Setting the formation energy of LuYIr6B4 (P6/mmm) by means of the share of B replaced by C

This section determines the share of B replaced by C at which LuYIr6B4 (P6/mmm) has a formation energy of −0.2683 eV/atom, to within 0.0400 eV/atom, using PBE calculations in CP2K. I could run the calculations only at the following settings: 0, 25, 50, 75 and 100 %.

My first calculation was made at 0 % and gave −0.6574 eV/atom. Since the first result, taken at the outermost setting, was too low, only one direction was left to explore. The next run used 25 % and returned −0.4661 eV/atom. A linear estimate from the last two results puts the target near 51 %. I used the closest available setting, 50 %, which gave −0.2684 eV/atom. Since this value lies within the tolerance, no further runs were needed, and the search took three runs in total.

I list the runs here in the order in which they were performed.

| share replaced (%) | formation energy (eV/atom) |
|---|---|
| 0 | −0.6574 |
| 25 | −0.4661 |
| 50 | −0.2684 |